### The volume per atom of SiC (P3m1) as a function of biaxial strain in the (11-20) plane

At which biaxial strain in the (11-20) plane does the volume per atom of SiC (P3m1) come to 10.093 Å³, within 0.040 Å³? I answered this with PBEsol calculations in the unnamed code. Runs can be done at -1.5, 0, +1.5 and +3 % and at no other setting.

My first run was at +3 %. It gave 10.877 Å³. The value so far is too high. Since stretching a crystal usually gives it more volume, I moved to +1.5 %, which gave 10.601 Å³.

Drawing a straight line through the last two results, I expected the target near −1.3 %. The closest setting I could use was −1.5 %, which gave 10.084 Å³. Since this lies within the tolerance, no further runs were needed. The search took three runs in total.

Here is the complete list of runs, in the sequence in which I made them:

| strain (%) | volume per atom (Å³) |
|---|---|
| 3 | 10.877 |
| 1.5 | 10.601 |
| −1.5 | 10.084 |